Picking one of the crystals with the half-Heusler structure by its mean nearest-neighbour distance

We want to find, among 9 crystals with the half-Heusler structure, one with a mean nearest-neighbour distance of 2.5833 Å, give or take 0.0200 Å. I calculate the mean nearest-neighbour distance with SevenNet-0 in SevenNet for one candidate after the other. The table below gives the known mean atomic mass of each candidate.

```
candidate,mean atomic mass (u)
CoSiGe,53.2
NiSiAs,53.9
LaCoTe,108.5
MnRhSb,93.2
KInPt,116.3
AlGaAu,97.9
CeSeO,78.4
InAgO,79.6
PdPtSi,109.9
```

The choice was guided by earlier results for crystals with the half-Heusler structure, where those with a higher mean atomic mass mostly had a larger mean nearest-neighbour distance.

1. The first candidate was AlGaAu, with a mean nearest-neighbour distance of 2.6523 Å.
2. The result lies above the target. The next candidate was MnRhSb, with a lower mean atomic mass of 93.2 u, and it gave 2.6440 Å.
3. From the two latest results, a straight line suggests a mean atomic mass of roughly 58.8 u. Among the remaining candidates, NiSiAs is closest with 53.9 u. Its result was 2.4366 Å.
4. Drawing a straight line through the last two results, the target should lie near a mean atomic mass of 81.7 u. The closest remaining candidate is InAgO (79.6 u), which gave 2.5165 Å.

To answer your question: we did not find a match. The rule guiding the search, together with what we have computed, puts the mean atomic mass of the wanted crystal somewhere from 79.6 u to 93.2 u. None of the candidates we have not yet tried lies in that window. The nearest result was that of MnRhSb, with 2.6440 Å.